### The density of crystals of space group Pm-3m that contain carbon: a targeted screening

The density of 11 crystals of space group Pm-3m that contain carbon is to be calculated with PBE in Quantum ESPRESSO, one candidate at a time, until one meets 6.674 g/cm³ within 0.300 g/cm³.

The following table collects the mean atomic mass, which is known in advance for all candidates.

\begin{tabular}{lr}
\hline
candidate & mean atomic mass (u) \\
\hline
Ti3CdC & 53.6 \\
Zr4CN3 & 52.4 \\
Mn3AlC & 40.8 \\
ZnNi3C & 50.7 \\
MgCo3C & 42.6 \\
Hf3NbC4 & 84.6 \\
Ti4CN3 & 30.7 \\
Hf4C3N & 95.5 \\
AlCo3C & 43.2 \\
Hf4CN3 & 96.0 \\
Ti3InC & 54.1 \\
\hline
\end{tabular}

For crystals of space group Pm-3m that contain carbon, earlier results indicate that the density is mostly higher where the mean atomic mass is higher, and the search made use of this.

We begin with Hf4CN3, which gives 13.358 g/cm³. This is too high, so a crystal with a lower mean atomic mass comes next: AlCo3C, whose mean atomic mass is 43.2 u. It gives 6.986 g/cm³. Following a linear estimate of about 40.6 u for the mean atomic mass, we choose Mn3AlC, the closest remaining candidate at 40.8 u, and obtain 6.153 g/cm³. With the result too low, the search moves to MgCo3C, whose mean atomic mass of 42.6 u is higher, and obtains 6.626 g/cm³. Its value matches the target of 6.674 g/cm³ within the tolerance, so this crystal is the one the search was looking for.